Crystal selection by mean nearest-neighbour distance among crystals that contain phosphorus

This search determines which of 14 crystals that contain phosphorus reaches a mean nearest-neighbour distance of 2.336 Å within 0.040 Å. The mean nearest-neighbour distance is obtained with PBE+D3(BJ) in the unnamed code, for one candidate per run.

For guidance, the previously known mean atomic mass of each candidate is listed.

| candidate | structure | mean atomic mass (u) |
|---|---|---|
| Al3B5P8 | Pm | 23.92 |
| Sb2PI | P3m1 | 100.35 |
| Al2PBrCl2 | P2/m | 39.29 |
| Ga2PN | P-6m2 | 46.11 |
| AgBiP2Se6 | R-3 | 85.26 |
| BP | WC type | 20.89 |
| Al4B4AsP3N4 | P-6m2 | 23.44 |
| NbPCl | P-6m2 | 53.11 |
| ReMoP2Cl2 | P-6m2 | 69.17 |
| Ga4PN3 | P3m1 | 43.99 |
| B4PN3 | P3m1 | 14.53 |
| Al4PN3 | P3m1 | 22.62 |
| InB3P2N2 | Pmm2 | 29.65 |
| Zn2PCl | P3m1 | 49.30 |

Earlier results for crystals that contain phosphorus show that those with a higher mean atomic mass mostly have a larger mean nearest-neighbour distance. This guides the choice of candidates.

For Al2PBrCl2, the first crystal calculated, the mean nearest-neighbour distance comes out as 2.263 Å. Since the value falls short of the target, the search moves to a higher mean atomic mass. Ga2PN, at 46.11 u, gives 2.092 Å. The outcome for Ga2PN does not follow the rule of thumb, so mean atomic mass cannot be the only relevant quantity. The search continues with the remaining candidates. Since the value falls short of the target, the search moves to a higher mean atomic mass. ReMoP2Cl2, at 69.17 u, gives 2.501 Å. Assuming a linear relation between the last two points gives 59.87 u. The remaining candidate closest to this in mean atomic mass is NbPCl (53.11 u). Its value is 2.531 Å. NbPCl moves the result in the wrong direction. The rule based on mean atomic mass does not hold in this case, and the search is continued. To lower the result, Zn2PCl is chosen, whose mean atomic mass is lower (49.30 u). Its value is 2.337 Å. This crystal meets the criterion, which concludes the search.